To find an ionisation energy of 3.680 eV within 0.090 eV among 10 films that contain magnesium, the candidates are calculated one by one with r2SCAN in VASP 6.6.1. Structural relaxation preceded these calculations and was performed with PBE.

The band gap of the candidates, as obtained in earlier calculations, is summarised in the following table.

```
candidate         crystal structure    film  band gap (eV)
BaMg2P2(11-20)                P-3m1  13.2 Å           1.74
MgBe2Pb2S5(100)                C2/m   6.4 Å           1.01
MgH2(001)                    rutile  12.0 Å           3.99
MgZn2HgO4(11-20)               P3m1   5.0 Å           1.52
SrMg2N2(11-20)                P-3m1   7.3 Å           1.03
LiMgH3(11-20)                   R3c   9.9 Å           3.53
MgTiO3(001)                    C2/m  17.8 Å           2.53
Mg2Pb(111)             antifluorite   4.0 Å           0.34
MgPbTeSe(11-20)                 R3m   4.3 Å           2.27
MgBeO2(11-20)                  P3m1   9.1 Å           4.12
```

For films that contain magnesium, earlier results indicate that the band gap and the ionisation energy mostly rise together: a larger band gap tends to accompany a higher ionisation energy. The choice of candidates follows this.

1. Starting with MgH2(001), the ionisation energy is found to be 5.722 eV.
2. To bring the value down, the next candidate is MgPbTeSe(11-20), with a smaller band gap of 2.27 eV. Its result is 5.426 eV.
3. The result lies above the target. The search therefore moves to Mg2Pb(111), whose band gap is smaller at 0.34 eV, and obtains 3.632 eV.

At 3.632 eV, the result for Mg2Pb(111) satisfies the target, and the search ends here.